### Searching among crystals of three elements for a given formation energy

Which of 12 crystals of three elements has a formation energy of −1.795 eV/atom, within 0.050 eV/atom? The formation energy is calculated with r2SCAN in VASP, one candidate at a time. For each candidate, the mean nearest-neighbour distance is known from earlier calculations:

| candidate | structure | mean nearest-neighbour distance (Å) |
|---|---|---|
| Sc5GaN6 | P-6m2 | 2.1255 |
| Hg4Se3S | P3m1 | 2.6392 |
| Y3Al4N7 | C2/m | 2.0581 |
| Ga6As5P | P3m1 | 2.4270 |
| LaRhGe3 | I4mm | 2.5900 |
| TlCuSe2 | P-4m2 | 2.4932 |
| FeRuSi4 | Pmma | 2.3348 |
| Ta3NbC4 | Pmmm | 2.2246 |
| TaNb3P4 | C2/m | 2.4720 |
| Au3AsSe4 | I-42m | 2.5153 |
| Ge2SnS3 | Cm | 2.5169 |
| PtSi3P2 | P1 | 2.2864 |

In earlier results for crystals of three elements, mean nearest-neighbour distance and formation energy mostly rise together, a larger mean nearest-neighbour distance coming with a higher formation energy. The next candidate is chosen accordingly.

The first candidate is Hg4Se3S, with a formation energy of −0.220 eV/atom. The value is too high, so Sc5GaN6 is tried next for its smaller mean nearest-neighbour distance of 2.1255 Å. It gives −1.775 eV/atom. The search therefore ends here with the crystal sought.